# Adjusting pressure to reach a target density in MoP (WC type)

Calculations at the PBEsol level in the unnamed code are used here to find at which pressure the density of MoP (WC type) equals 7.64 g/cm³, within 0.01 g/cm³. Runs are possible only at the following settings: 0, 2, 4 and 6 GPa.

At 0 GPa, the first result is 7.46 g/cm³. So far the result is too low. It is known that pressure raises the density. Following this, the search moves to 4 GPa and obtains 7.58 g/cm³.

The linear estimate through the last two points is about 6.0 GPa. At 6 GPa, the nearest setting available, the result is 7.64 g/cm³. Here the result falls within the tolerance around the target 7.64 g/cm³, and the search ends.

For reference, all runs carried out so far are collected here in the order they were made.

| pressure (GPa) | density (g/cm³) |
|---|---|
| 0 | 7.46 |
| 4 | 7.58 |
| 6 | 7.64 |